Adjusting biaxial strain in the (001) plane to reach a chosen band gap in MnSiCO (Cm)

At which biaxial strain in the (001) plane does the band gap of MnSiCO (Cm) come to 1.16 eV, within 0.01 eV? Calculations with PBE, run in VASP, are used to settle this. The available settings are -1.5, -0.75, 0, +0.75 and +1.5 %, and runs at any other setting are not possible.

The initial run is made at +1.5 % and returns 1.23 eV.

With the starting setting at the edge of what is available and its result above the target, the search can only proceed in one direction. It moves to +0.75 %, where the calculation returns 1.20 eV.

From the last two points, a linear estimate places the target at roughly -0.25 %. The run at 0 %, the closest setting on offer, returns 1.16 eV.

This result lies within the tolerance around the target of 1.16 eV, so the search stops here after three runs.